### Searching among crystals of space group P3m1 for a chosen minimum optical phonon frequency

Calculations with LDA in GPAW, made one candidate at a time, are used to find which of 11 crystals of space group P3m1 reaches a minimum optical phonon frequency of 38 cm⁻¹, within 1 cm⁻¹. For each candidate, the mean nearest-neighbour distance has already been calculated. Those values are as follows.

| candidate | mean nearest-neighbour distance (Å) |
|---|---|
| Ge7C | 2.260 |
| AlInAs2 | 2.481 |
| Si3Sn | 2.401 |
| GaIn2SbAs2 | 2.558 |
| Hg3SeS2 | 2.537 |
| ZnGaNiBi | 2.434 |
| MgZnSe2 | 2.441 |
| CuBiPCl | 2.550 |
| SiGe3 | 2.404 |
| Ge3Sn | 2.501 |
| Cd3SeS2 | 2.505 |

Previous results for crystals of space group P3m1 suggest a useful rule: where the mean nearest-neighbour distance is larger, the minimum optical phonon frequency is mostly lower. The search makes use of this.

Beginning with GaIn2SbAs2, we obtain a minimum optical phonon frequency of 33 cm⁻¹. The result falls short, pointing to a crystal with a smaller mean nearest-neighbour distance. We take Hg3SeS2, at 2.537 Å, and obtain 21 cm⁻¹. The result for Hg3SeS2 is further from the target than before, against the rule of thumb, which means the mean nearest-neighbour distance does not tell the whole story. The search goes on regardless. Since the value is below the target, a crystal with a smaller mean nearest-neighbour distance comes next. Ge3Sn, whose mean nearest-neighbour distance is 2.501 Å, yields 38 cm⁻¹. With that result, the search has found its crystal, after three runs.